Which pressure gives MgZnO2 (R3m) a minimum direct gap of 3.42 eV, to a tolerance of 0.01 eV? Runs with HSE06@PBE in GPAW 26.7.0 settle the question. The calculations start from structures relaxed beforehand with PBE. The settings open to calculation are restricted to 0, 3, 6 and 12 GPa.

At 0 GPa, the starting point, the result is 3.34 eV. The search began at the end of the range. That first value was too low. So the remaining settings all lie on one side. Next comes 6 GPa, which gives 3.49 eV.

A straight line through the last two runs reaches the target at about 3.2 GPa. The nearest available setting, 3 GPa, gives 3.42 eV. With 3.42 eV at 3 GPa, the result is within tolerance, and the search ends after three runs.